To find the biaxial strain in the (0001) plane at which the mean nearest-neighbour distance of Hf3SnS8 (P-3m1) comes to 2.5552 Å within 0.0010 Å, we ran PBE+D3(BJ) calculations in VASP 6.6.1. Calculations could be set up at 0, +1, +2 and +3 % and at no other settings.

The first run, at 0 %, gave 2.5464 Å.

Because stretching a crystal usually moves its atoms apart and the last result was too low, the next setting followed directly: +2 %. Its run gave 2.5630 Å.

A straight line through the last two runs reached the target at about +1.1 %. The nearest available setting was +1 %, which gave 2.5547 Å.

The search ended at +1 %, where the value of 2.5547 Å met the target.